## Reaching a set volume per atom in KSnI3 (cubic perovskite) by varying the pressure

Goal: find the pressure at which KSnI3 (cubic perovskite) has a volume per atom of 38.50 Å³ (±0.60 Å³). All runs used r2SCAN in GPAW. Runs are only available at 0, 2, 4, 6 and 8 GPa.

I started at 0 GPa and got 48.03 Å³. So far the result is too high. Because pressure lowers the volume per atom, the setting moves to 4 GPa, which gives 40.70 Å³. Drawing a straight line through the last two results gives about 5.2 GPa. At 6 GPa, the closest setting, the result is 38.61 Å³. This is within the tolerance, and the search is done.